Which of the crystals that contain magnesium has the wanted maximum zone-centre phonon frequency without LO shift

Which of 9 crystals that contain magnesium has a maximum zone-centre phonon frequency without LO shift of 149.68 cm⁻¹, within 20.00 cm⁻¹? We calculate the maximum zone-centre phonon frequency without LO shift with SevenNet-l3i5 in SevenNet, one candidate at a time. For each candidate, the volume per atom is already known from earlier calculations:

| candidate | structure | volume per atom (Å³) |
|---|---|---|
| MgTiO3 | P4mm | 12.9 |
| Mg2HfTiO6 | P4/mmm | 12.4 |
| MgZr2O5 | Cmcm | 14.0 |
| Mg2Hf3O8 | P6_3mc | 12.6 |
| NaNdMgHg | F-43m | 27.1 |
| Ca3MgO4 | P4/mmm | 13.2 |
| MgGeO2 | R-3m | 11.5 |
| Mg2Zn5SeS6 | R3m | 21.5 |
| Mg6TeSO12 | R-3 | 10.7 |

Earlier results for crystals that contain magnesium guide the search. In these crystals, the maximum zone-centre phonon frequency without LO shift is mostly lower when the volume per atom is larger.

A first calculation for Mg2Zn5SeS6 yields 377.69 cm⁻¹. Too high, so we pick a crystal with a larger volume per atom, namely NaNdMgHg at 27.1 Å³. It yields 142.36 cm⁻¹. This value meets the target of 149.68 cm⁻¹, so the search has found its crystal.